Setting the mean nearest-neighbour distance of TaPtSnS6 (P3m1) by varying the pressure

The question is this. At which pressure does the mean nearest-neighbour distance of TaPtSnS6 (P3m1) reach 2.480 Å, within 0.001 Å? Calculations with vdW-DF-cx in SIESTA will answer it. Calculations are available only at the following settings: 0, 1, 2 and 3 GPa.

We begin at 3 GPa. The result is 2.475 Å.

The current value is too low. We recall that pressure usually brings the atoms closer together. This points to 2 GPa as the next setting, and the calculation gives 2.478 Å.

A straight line through the two latest results suggests about 1.3 GPa. Since 1 GPa is the nearest setting, we run there. It gives 2.483 Å.

The target of 2.480 Å falls between the results of 1 GPa and 2 GPa, which are adjacent settings. Both miss the tolerance. We therefore report 2 GPa as the closest, with 2.478 Å. A linear estimate gives about 1.6 GPa for the target.